Which thickness of a film with (100) faces sets the ionisation energy of Al2GaSb2As (Imm2) to a given value

The aim is the thickness of a film with (100) faces at which Al2GaSb2As (Imm2) has an ionisation energy of 5.15 eV (tolerance 0.01 eV). Runs were done with r2SCAN+D3(BJ) in VASP. Structures were not relaxed at this level but taken from an r2SCAN relaxation. There are no runs outside 4.3, 6.4, 8.6 and 10.7 Å, so intermediate settings cannot be checked.

At 4.3 Å the result is 5.45 eV.
Result of the first run is too high, and it was taken at the outermost setting. The search therefore continues on the only side left, with 8.6 Å, giving 5.19 eV.
The change was in the right direction but too small. A run at 10.7 Å gives 5.15 eV.
This meets the target within the tolerance. Total: three runs.